The aim here is to find the pressure that gives Ge5C3 (P3m1) a density of 6.7 g/cm³, within 0.1 g/cm³. I ran the calculations with PBEsol in GPAW. The settings are limited to 0, 4, 8 and 12 GPa, so any run has to use one of them.

I began with a run at 8 GPa and got 5.8 g/cm³. At this point the result was too low. It is known that pressure raises the density, and that told me which side to search on. The next setting was 12 GPa, with a result of 6.7 g/cm³. Since this lies within the tolerance, no further runs were needed. The search took two runs in total.